Calculations with SevenNet-l3i5 in SevenNet 0.13.0 are used to determine the biaxial strain in the (001) plane at which the density of SmB5C (P4mm) comes to 5.227 g/cm³, within a tolerance of 0.006 g/cm³. In answering it, we can draw only on calculations at -0.5, 0, +0.5 and +1 %, the settings at which runs are possible.

The first run, at 0 %, gives 5.271 g/cm³.

The result up to this point is too high. It is known that stretching a crystal usually lowers its density, so the setting has to be shifted accordingly, and with +0.5 % the calculation gives 5.230 g/cm³.

That is within the tolerance around the target of 5.227 g/cm³, which brings the search to an end.